### Determination of the biaxial strain in the (100) plane at which Zn2SiGeN4 (P2_1) attains a target band gap

It was to be determined at which biaxial strain in the (100) plane the band gap of Zn2SiGeN4 (P2_1) comes to 2.10 eV within 0.03 eV. Calculations were performed with Quantum ESPRESSO 7.5 at the PBE level. The accessible settings are restricted to 0, +1.5, +3 and +4.5 %, and no runs are possible at any other value.

Initially, 0 % was used, and 2.55 eV was obtained. A value above the target was obtained in the first run, which used a setting at one end of the range. The search is therefore continued on the one remaining side, with +1.5 %. The result is 2.34 eV.

Drawing a straight line through the last two points yields about +3.2 % for the target. The next run was therefore performed at +3 %, giving 2.11 eV. The tolerance is met, and the search is concluded with three runs in total.